# Search among crystals that contain gallium for a given estimated Vickers hardness

Which of 8 crystals that contain gallium has an estimated Vickers hardness of 8 GPa, within 1 GPa? Candidates are calculated one after another with PET-OMAD-S, run in UPET. Known formation energy of the candidates, from previous calculations:

```
candidate    structure  formation energy (eV/atom)
AlGaIn3N5           Cm                     −0.3843
Ga6Sb3AsP2        Pmm2                     −0.2037
Ga4In3As5N2        R3m                     −0.0647
AlGa6Sb2As5         Cm                     −0.2531
GaIn2Sb3          Imm2                     −0.0845
Al5GaN6             Pm                     −1.3295
GaAlSb2           Ima2                     −0.1186
GaIn3Sb2AsP       Pmm2                     −0.1219
```

Earlier results for crystals that contain gallium show that those with a higher formation energy mostly have a lower estimated Vickers hardness. This was used to guide the choice. For GaIn2Sb3, taken first, the estimated Vickers hardness is 3 GPa. To bring the result up, AlGaIn3N5 is calculated next, with a lower formation energy of −0.3843 eV/atom. It gives 10 GPa. The last two results, joined by a straight line, point to a formation energy of about −0.2986 eV/atom. Nearest among those left is AlGa6Sb2As5 (−0.2531 eV/atom), which gives 5 GPa. The search is closed with no result. The results and the guiding rule place the formation energy of the wanted crystal between −0.3843 eV/atom and −0.2531 eV/atom. None of the candidates not yet tried has a formation energy in that range. The closest was AlGaIn3N5, with 10 GPa.